We want to find the isotropic strain that brings the shortest interatomic distance of NaCl (rock salt) to 2.812 Å, with a tolerance of 0.005 Å, using PBEsol calculations in the unnamed plane-wave code. Only the settings -2.5, -1.5, -0.5, 0, +0.5 and +1 % are open to calculation, so the search proceeds over this list alone.

At 0 %, the starting point, the result is 2.801 Å.

At this stage the value is too low. It is known that stretching the lattice lengthens the bonds, and so the setting +1 % should bring the value closer to the target. The run gives 2.829 Å.

The straight line through the two latest runs meets the target at about +0.39 %. Taking the nearest available setting, +0.5 %, we find 2.815 Å.

That is close enough to 2.812 Å to meet the tolerance, and the search is therefore finished.

To close the exercise, the table below summarizes each run in the sequence in which it was made.

| strain (%) | shortest distance (Å) |
|---|---|
| 0 | 2.801 |
| 1 | 2.829 |
| 0.5 | 2.815 |